We looked for the share of Ga replaced by Al that brings the band gap of GaP (wurtzite) to 2.469 eV, with a tolerance of 0.008 eV, using HSE06+D3(BJ) in the unnamed code. We did not relax the structures in this step. They had already been relaxed with PBE. Our choice was restricted to the settings we could actually run, which were 0, 16.7, 66.7, 83.3 and 100 %.

The run at 16.7 % comes out at 2.211 eV. The result is too low. With only one point the direction is unclear, so we checked 83.3 % as well: 2.487 eV. With the target between the values at 16.7 % and 83.3 %, the obvious next step is 66.7 %, which lies in between: 2.466 eV. We stopped here, since this result is within the tolerance. In total the search took three runs.